The target is a mean nearest-neighbour distance of 2.0316 Å for Sc3GaO6 (R3), to within 0.0008 Å. The setting varied is biaxial strain in the (0001) plane, and each run uses optB88-vdW in CP2K. Of all possible settings, only -0.5, 0, +0.5 and +1 % are covered by calculations.

The first run, at 0 %, gives 2.0205 Å.

So far the result is too low, and stretching a crystal usually moves its atoms apart. The search therefore moves to +0.5 %, which gives 2.0258 Å.

The last two runs, joined by a straight line, point to roughly +1.05 %. +1 % is the closest setting available and yields 2.0314 Å.

That result meets the target of 2.0316 Å within the tolerance, so no further runs are needed.